## Search over pressure for a target density of KGeAsCl2 (P-6m2)

At which pressure does the density of KGeAsCl2 (P-6m2) reach 2.97 g/cm³, within 0.02 g/cm³? PBE calculations in VASP answer this. Calculations are limited to the settings 0, 1.5, 3 and 4.5 GPa.

The first run, at 0 GPa, gives 2.82 g/cm³. The value so far is too low. Since pressure raises the density, the next setting is 1.5 GPa, which gives 2.98 g/cm³.

The result is close enough to 2.97 g/cm³, and the search ends here. Exactly 2.97 g/cm³ would require about 1.41 GPa, by interpolation between the runs.